**Which pressure gives SiC (P6_3mc) the wanted lattice parameter a**

To find the pressure at which the lattice parameter a of SiC (P6_3mc) is 3.03 Å, within 0.01 Å, I ran a series of calculations with PBE in VASP 6.6.1. The settings open to us are 0, 5, 10 and 15 GPa, and no other values can be run.

The first setting was 10 GPa, with a result of 3.05 Å. Since the value was too high and pressure usually shortens the lattice parameters, the sensible next step was 15 GPa. It gave 3.03 Å. Since this lies within the tolerance, the search was complete after two runs.